The question is at which pressure the electronic permittivity of BiVO4 (I4_1/amd) reaches 6.078, within 0.020. It is answered by calculations with PBEsol in VASP. At settings other than 0, 3, 6, 9 and 12 GPa, no runs could be done.

Starting at 0 GPa, one obtains 5.821. Since the search began at an end of the range and the result there is too low, only one side of the range is left to examine. The calculation at 6 GPa gives 5.998.

A straight line through the last two runs reaches the target at about 8.7 GPa. The nearest available setting is 9 GPa, which gives 6.091. Since this value satisfies the tolerance, the search terminates after three runs.